At which share of Pb replaced by Sn does the lattice parameter a of PbSe (rock salt) reach 6.108 Å, within 0.009 Å? This is determined by calculations with PBE in GPAW. No settings other than 0, 25, 50, 75 and 100 % were considered in the calculations.

The first run, at 25 %, gives 6.175 Å. As the value is too high and a single run gives no direction, a further run at 0 % is required. It gives 6.213 Å.

A linear estimate through the last two results gives about 69 %. The closest available setting, 75 %, is used next and yields 6.092 Å. The target is enclosed by the runs at 25 % and 75 %. The intermediate setting 50 % is therefore used, and 6.135 Å is obtained. Between the neighbouring settings 50 % and 75 % the result passes through the target 6.108 Å, but neither setting gives a value within the tolerance. A straight line through the two results meets the target at about 66 %. The closer setting is 75 %, with 6.092 Å.